Finding a crystal with a wanted formation energy among crystals of space group Cm that contain phosphorus

The question is which of 11 crystals of space group Cm that contain phosphorus reaches a formation energy of -0.3404 eV/atom, with a tolerance of 0.0300 eV/atom. PBE+D3(BJ) calculations in GPAW 26.7.0 test one candidate at a time.

From earlier calculations, the mean nearest-neighbour distance of every candidate is already known.

```
candidate	mean nearest-neighbour distance (Å)
Al3SbAsP	2.4310
Si3Ge3As2P4	2.3295
AsPN2F4	1.6350
Ta2AsPS6	2.2430
Bi2Sb2P3I3	2.7176
Ge2AsP	2.4124
V2AsPS6	2.2330
AlB5PN5	1.5204
AsPN2Cl4	1.8670
Nb2AsPS6	2.2172
P4Se3S3	2.3074
```

Earlier results for crystals of space group Cm that contain phosphorus show that those with a larger mean nearest-neighbour distance mostly have a higher formation energy, and this guides the choice.

The search starts with V2AsPS6, which gives -0.5748 eV/atom.

That lies below the target. Choosing a larger mean nearest-neighbour distance leads to Al3SbAsP, at 2.4310 Å, which gives -0.3330 eV/atom.

It is therefore the crystal that was sought, and no further candidates need checking.